At which strain along [110] under uniaxial stress does AlCo (CsCl type) reach a volume per atom of 11.307 Å³, within 0.008 Å³? This is determined by calculations with r2SCAN in the unnamed code. No runs are provided outside the set 0, +0.75, +1.5 and +2.25 %.

Run 1: 0 %, result 11.252 Å³. The current value is too low. Since stretching a crystal usually gives it more volume, the next setting is +0.75 %, which gives 11.303 Å³. The result matches 11.307 Å³ within the tolerance. The search ends after two runs.